A search over pressure for a chosen volume per atom of MgCd2Sn3O6 (P4mm)

Calculations with SevenNet-l3i5+D3(BJ) in SevenNet were used to determine at which pressure the volume per atom of MgCd2Sn3O6 (P4mm) came to 14.5 Å³, within 0.1 Å³. The calculations were restricted to the settings 0, 1.5, 3 and 4.5 GPa, and no other values were accessible.

Starting at 4.5 GPa, the first result was 14.2 Å³. The value so far was too low. Since pressure lowers the volume per atom, the next run used 1.5 GPa, which gave 15.0 Å³. A linear estimate from the last two runs put the target at about 3.4 GPa, so the next run was made at the nearest available setting, 3 GPa. It gave 14.6 Å³. This was within the tolerance, and the search ended there.